Which of the crystals that contain sulfur has the refractive index we are after?

We have 11 crystals that contain sulfur and want one whose refractive index is 1.507, give or take 0.020. The refractive index is calculated with the unnamed code at the PBEsol level, one crystal at a time.

Earlier calculations provide the following values of the band gap for the candidates.

```
candidate      structure  band gap (eV)
MgCdSeS               Cm          1.502
Li2S        antifluorite          3.204
LiAgB2S4             I-4          1.867
Na2SO4              Fddd          5.088
ZnCu2SiS4         Pmn2_1          1.355
Na2GaInS4            I-4          2.229
Al3GaTe2S4            Cm          1.885
Al2TeSeS              Cc          2.461
Sr4TeS3            Pm-3m          2.022
Ge3SnSe2S6            P1          1.805
Ga2S3                 Cc          1.759
```

Among crystals that contain sulfur, a larger band gap has mostly gone with a lower refractive index in earlier results, and this helps us decide what to try next. We begin with Al3GaTe2S4, which gives a refractive index of 2.493. The result is above the target, so the next candidate should have a larger band gap. We choose Na2SO4, with 5.088 eV, and get 1.510. This is within the tolerance, so this crystal is the one we were looking for.